Using MACE-MPA-0+D3(BJ) in MACE 0.3.16, the mean nearest-neighbour distance of Li2SnO3 (Cmc2_1) is calculated at several values of the share of O replaced by S until it comes to 2.25 Å, within 0.02 Å. Only the following settings can be run: 0, 16.7, 66.7, 83.3 and 100 %.

Starting at 66.7 %, the value comes out as 2.11 Å. Too low. One run alone does not tell which way to move, so a second run follows at 100 %, giving 2.38 Å. A straight line through the last two runs reaches the target at about 84 %. The nearest available setting is 83.3 %, which gives 2.24 Å. The result falls within the tolerance. No further runs are needed.

Below is the full list of runs, in the same order as they were made.

```
share replaced (%)  mean nearest-neighbour distance (Å)
66.7                                               2.11
100                                                2.38
83.3                                               2.24
```